So here's the problem: of 9 films that contain zinc, which one has a work function of 4.853 eV, to within 0.030 eV? We'll compute the work function one candidate at a time, with PBEsol in the unnamed code.

So before starting, here is the mean nearest-neighbour distance of each candidate, as found in earlier calculations.

```
candidate           crystal structure                     film  mean nearest-neighbour distance (Å)
Zn2NiCu(110)                     Pmmm                    8.4 Å                                 2.49
Li3ZnGa2(010)                       –   9 Å, Zn at the surface                                 2.62
MgZn4O5(100)                     C2/m                    8.7 Å                                 1.98
MgZnCuO3(11-20)                  P3m1                    8.0 Å                                 1.89
Sr3Zn3Au11Pt4(100)                  –  11 Å, Pt at the surface                                 2.71
ZnAlIr4B4(110)                   C2/m                    5.7 Å                                 2.13
Mg9Zn4Cd2O15(100)                   –  13 Å, Cd at the surface                                 2.07
Li6ZnAg(10-10)                   R-3m                    5.2 Å                                 2.64
ZnGaAu(10-10)                       –  12 Å, Au at the surface                                 2.63
```

We can lean on what is known for films that contain zinc. There, those with a larger mean nearest-neighbour distance have mostly shown a smaller work function, and this guides the choice.

Let's begin with ZnGaAu(10-10). Its work function is 4.669 eV. The value is below the target, so we move to Zn2NiCu(110), with its smaller mean nearest-neighbour distance of 2.49 Å. It gives 4.838 eV. That is within the tolerance, so this crystal is the one we were looking for, found after two runs.